Which of 12 crystals that contain hafnium has a formation energy of -0.917 eV/atom, within 0.060 eV/atom? We calculate the formation energy one candidate at a time with r2SCAN in the unnamed plane-wave code. Earlier calculations provide the mean nearest-neighbour distance of each candidate, listed below.

```
candidate,structure,mean nearest-neighbour distance (Å)
ZrHf4Ti2IrSi8,Pm,2.5299
Zr3Hf3N8,Imm2,2.1209
HfWSi,P3m1,2.5436
ZrHfTi2Si4,P-1,2.5295
ZrHfSiB,P4/mmm,2.5648
HfTi2C2N,P-3m1,2.1783
HfGeS4,I4_1/a,2.3098
Hf3WSi8,Amm2,2.5332
ZrHfSiGeO8,I-4,1.7812
Ca3Zr2HfN6,C2/m,2.3028
HfTi2CN2,P3m1,2.1642
ZrHfC2,P-6m2,2.3286
```

The search relies on earlier results for crystals that contain hafnium, in which a larger mean nearest-neighbour distance mostly comes with a higher formation energy. First we calculate ZrHfSiB and obtain -0.434 eV/atom. Too high. We therefore turn to ZrHfTi2Si4, whose mean nearest-neighbour distance is smaller at 2.5295 Å, and obtain -0.834 eV/atom. To bring the value down, we take ZrHfC2, a crystal with a smaller mean nearest-neighbour distance of 2.3286 Å. The result is -0.887 eV/atom. This crystal meets the criterion, and the search closes.